## Finding the pressure at which ZrHf3N2 (Amm2) reaches a set lattice parameter b

Question: which pressure gives ZrHf3N2 (Amm2) a lattice parameter b of 7.482 Å, within 0.010 Å? It is answered by runs with r2SCAN in VASP 6.6.1. Results can be obtained for 0, 5, 10, 15 and 20 GPa, and for no other settings.

At 5 GPa, the first run gives 7.449 Å. The value so far is too low. Since pressure usually shortens the lattice parameters, the next setting is 0 GPa, which gives 7.510 Å. Conclusion: no setting meets the target. 0 GPa and 5 GPa are neighbours, and the target of 7.482 Å falls between their results without either coming within the tolerance. Closest is 0 GPa at 7.510 Å, and linear interpolation puts the target near 2.3 GPa.